This part of the data set records a search for the strain along [001] under uniaxial stress that brings the band gap of MgZn4O5 (C2/m) to 1.315 eV, to within 0.004 eV, using calculations with PBEsol+D3(BJ) in VASP 6.6.1. The calculations start from crystal structures that had previously been relaxed with r2SCAN. Runs can be carried out at 0, +0.75, +1.5 and +2.25 % and at no other settings.

The initial run is made at 0 % and gives 1.339 eV. The search began at one end of the settings, where the result turned out too high. Only one direction was left open after that, and the following run, at +0.75 %, gave 1.314 eV. As this lies within the tolerance of the target, the search ended at this point.